Finding a crystal with a set band gap among crystals of two elements

This section searches 14 crystals of two elements for a band gap of 5.0 eV, within 0.3 eV. Each candidate is calculated in turn with mBJ in VASP 6.6.1. The structures used here come from an earlier relaxation with PBEsol.

The table below lists the known mean atomic mass of each candidate.

| candidate | structure | mean atomic mass (u) |
|---|---|---|
| Ga2O3 | R-3 | 37.49 |
| InS | Pnnm | 73.44 |
| GeC | wurtzite | 42.32 |
| NiF2 | rutile | 32.23 |
| SiO2 | Fd-3m | 20.03 |
| Ti3Ga | P6_3/mmc | 53.33 |
| Na2S | antifluorite | 26.01 |
| Mg2Si | antifluorite | 25.56 |
| AlN | wurtzite | 20.49 |
| SiO2 | Pna2_1 | 20.03 |
| Ta2O5 | Pmm2 | 63.13 |
| TiO2 | P4_2/nmc | 26.62 |
| Te4Se5 | P1 | 100.58 |
| Ga2O3 | C2/m | 37.49 |

The choice of candidates is guided by earlier results. For crystals of two elements, those with a higher mean atomic mass mostly have a smaller band gap. NiF2 is calculated first. It gives 6.3 eV. Too high a value calls for a higher mean atomic mass. The next candidate is GeC, at 42.32 u. The result is 3.2 eV. Too low a value calls for a lower mean atomic mass. The next candidate is Ga2O3 (R-3), at 37.49 u. The result is 4.9 eV. This is within the tolerance. This crystal is the one sought.